### Which thickness of a hydrogen-capped film with (110) faces yields the wanted electron affinity in SiGe (zinc blende)

At what thickness of a hydrogen-capped film with (110) faces does the electron affinity of SiGe (zinc blende) reach 3.63 eV, within 0.03 eV? Calculations with PBEsol in VASP 6.6.1 answer this. Calculations can be done for 3.9, 9.8, 15.7 and 21.5 Å and for no other setting.

At 21.5 Å, the result is 3.71 eV. The value from the first run is too high. That run used an extreme setting, so every remaining setting lies on one side. We try 9.8 Å next and get 3.51 eV.

Since the target falls between the values at 9.8 Å and 21.5 Å, 15.7 Å comes next. This gives 3.63 eV. The target is 3.63 eV, and this result lies within the tolerance. We stop here.